For Ga4Se3S (Cm), we look for the share of Se replaced by Te that brings the density to 4.87 g/cm³, within 0.02 g/cm³. Each run uses r2SCAN+D3(BJ)-ATM in the unnamed code. Here the calculations cover 0, 33.3, 66.7 and 100 % and no other settings.

We start at 100 % and get 5.06 g/cm³. Starting at an end of the range, we get a value that is too high. That leaves one direction to search in. 66.7 % comes next and gives 4.96 g/cm³. The linear estimate from the last two runs puts the target at about 37 %. So we go to 33.3 %, the nearest setting we have, which gives 4.86 g/cm³. We now hit 4.87 g/cm³ within the tolerance, which finishes the search after three runs.